**Dependence of the ionisation energy of NaCl (rock salt) on thickness of a film with (110) faces**

The thickness of a film with (110) faces is varied until the calculated ionisation energy of NaCl (rock salt) comes within 0.010 eV of 6.927 eV. All runs use LAK in VASP 6.6.1. The crystal structures were relaxed beforehand with PBEsol, a different method from the one used for these values. Results may be obtained at 4, 7.9, 11.9 and 15.8 Å, but not at intermediate or other settings.

Starting at 7.9 Å, the calculation gives 6.728 eV. The value lies below the target. To establish the direction, a second run is made at 15.8 Å, with the result 6.662 eV. The previous step took the value away from the target. On the other side, at 4 Å, the result is 6.931 eV. This result lies within the tolerance, and the search ended.